# Searching sheets that contain tin for a wanted minimum direct gap

The question is which of 8 sheets that contain tin has a minimum direct gap of 1.9 eV, to within 0.1 eV. To answer it, we calculate the minimum direct gap candidate by candidate, using r2SCAN+D3(BJ) in VASP 6.6.1.

The table below lists the mean nearest-neighbour distance for each candidate, taken from earlier calculations.

<table>
<tr><th>candidate</th><th>form</th><th>mean nearest-neighbour distance (Å)</th></tr>
<tr><td>SnSe2</td><td>single layer</td><td>2.7117</td></tr>
<tr><td>GeSn2S6</td><td>single layer</td><td>2.4573</td></tr>
<tr><td>Hf2Sn2Se5S3</td><td>single layer</td><td>2.6062</td></tr>
<tr><td>ZnSn5O6</td><td>2 layers</td><td>2.1245</td></tr>
<tr><td>GeSnSe2S2</td><td>2 layers</td><td>2.5130</td></tr>
<tr><td>SnSeS</td><td>turned 180°, Se over S</td><td>2.6257</td></tr>
<tr><td>HfSn2SeS5</td><td>single layer</td><td>2.5633</td></tr>
<tr><td>Pt2Sn2SeS7</td><td>2 layers</td><td>2.4523</td></tr>
</table>

Earlier results tell us something useful about sheets that contain tin: when the mean nearest-neighbour distance is larger, the minimum direct gap is mostly smaller. This guides which candidate we pick.

1. For HfSn2SeS5, the first one we try, the minimum direct gap is 1.6 eV.
2. We are below the target, which points to a smaller mean nearest-neighbour distance. The next candidate is Pt2Sn2SeS7, with a mean nearest-neighbour distance of 2.4523 Å, and it gives 1.7 eV.
3. Too low. So we look for a smaller mean nearest-neighbour distance and choose ZnSn5O6, at 2.1245 Å. Its result is 1.9 eV.

This crystal meets the target of 1.9 eV, so no more candidates need to be checked. In total the search took three runs.